The task is to find the strain along [010] under uniaxial stress that brings the uniaxial stress of AlGa6InP8 (Pm) to -0.917 GPa within 0.200 GPa. To this end, calculations were performed with GFN1-xTB in tblite. Only the settings -1.6, -0.8, +0.8 and +1.6 % are open to calculation in the present work.

The initial run was made at +0.8 % and produced 0.737 GPa. It is established that more stretching needs more tensile stress. Given that the value so far is too high, the next setting to examine is -1.6 %, and its result is -1.655 GPa. A linear estimate from the last two results places the target at about -0.86 %. The run was made at -0.8 %, the closest setting available, and yielded -0.800 GPa. The search is therefore complete, having required three runs in total.